The aim is to find the biaxial strain in the (0001) plane that brings the mean nearest-neighbour distance of SiGe3 (R-3m) to 2.4690 Å, within 0.0004 Å. This is done by a sequence of calculations with rev-vdW-DF2 in CP2K. The settings open to calculation are restricted to 0, +1, +2 and +3 %.

At +3 %, the first run yields 2.4699 Å. The value obtained so far is too high. Since stretching a crystal usually moves its atoms apart, the next run is made at +1 %, which gives 2.4649 Å.

With the target enclosed by the runs at +1 % and +3 %, the intermediate setting +2 % is chosen next. It gives 2.4690 Å. This value lies within the tolerance of the target, so the search is concluded after three runs.